The question is which biaxial strain in its plane brings the film height of GaInSeS (single layer) to 5.07 Å, within 0.01 Å. Calculations with PBEsol in GPAW 26.7.0 answer it. The available settings are -1.5, -0.75, 0, +0.75 and +1.5 %. No others can be run.

First setting: 0 %. Result: 5.02 Å.

The result lies below the target. With one point, the trend is unknown. The next run, at -1.5 %, gives 5.08 Å.

This matches the target within the tolerance. The search ends here.

Between the runs, the value 5.07 Å would fall at roughly -1.250 %.